**Search among crystals of space group P3m1 that contain sulfur for a target minimum direct gap**

The aim was to find, among 11 crystals of space group P3m1 that contain sulfur, one whose minimum direct gap is 1.1 eV to within 0.1 eV. I used SCAN in GPAW and calculated one candidate at a time. All calculations start from structures that I relaxed earlier with PBEsol. The table below gives the known mean atomic mass of every candidate.

| candidate | mean atomic mass (u) |
|---|---|
| Mg4TeSeS2 | 46.0 |
| Cd8Te5S3 | 102.1 |
| Zn3HgS4 | 65.6 |
| MgZn3S4 | 43.6 |
| MgHg2SeS2 | 94.8 |
| Zn8Se3S5 | 57.5 |
| Zn3CdS4 | 54.6 |
| Zn3BeS4 | 41.7 |
| BeCdSeS | 58.1 |
| Zn4TeSeS2 | 66.5 |
| MgZn2SeS2 | 49.7 |

I relied on a trend seen in earlier results for crystals of space group P3m1 that contain sulfur: where the mean atomic mass is higher, the minimum direct gap mostly falls.

A first run for MgZn2SeS2 gives 2.3 eV.

That is too high, so I turned next to a crystal with a higher mean atomic mass: Zn4TeSeS2, whose mean atomic mass is 66.5 u. It gives 0.7 eV.

A straight line through the last two results puts the target at a mean atomic mass of about 62.3 u. Of the remaining candidates, Zn3HgS4 comes nearest, at 65.6 u. It gives 1.3 eV.

Outcome of the search: no crystal found. Judging from the results and the rule I followed, the mean atomic mass of the wanted crystal should lie between 65.6 u and 66.5 u, yet no remaining candidate has a value there. Closest result: Zn3HgS4, 1.3 eV.